Screening crystals that contain tellurium for a given volume per atom

Here 12 crystals that contain tellurium are screened for a volume per atom of 42.94 Å³, within 0.30 Å³. The volume per atom of each candidate is computed separately with PET-MAD-S 1.6+D3(BJ) in UPET.

The table below gives the known mean atomic mass for every candidate.

| candidate | mean atomic mass (u) |
|---|---|
| SbAsTe2Se (R3m) | 106.2 |
| ZnCd3Te3S (R3m) | 102.2 |
| KGaTeS (R3m) | 67.1 |
| In2Ag2TeSe3 (C2) | 101.2 |
| Cd4Hg2TeS5 (P3m1) | 94.9 |
| BaTe (rock salt) | 132.5 |
| Mg5Hg2Te6Se (Imm2) | 97.7 |
| Mo2TeS3 (Imm2) | 69.3 |
| CdTe (wurtzite) | 120.0 |
| In2Ag2Te3Se (C2) | 113.4 |
| ZrTe5 (Cmcm) | 121.5 |
| Zn3Te2Se (I-4m2) | 88.4 |

The choice of candidates rests on earlier results for crystals that contain tellurium. In these, the volume per atom is mostly larger where the mean atomic mass is higher.

The first candidate is CdTe. Its volume per atom comes out as 34.55 Å³.

Being below the target, this calls for a candidate with a higher mean atomic mass. BaTe, at 132.5 u, gives 42.86 Å³.

The result meets the target of 42.94 Å³ within the tolerance. This crystal is the one sought, and the search ends after two runs.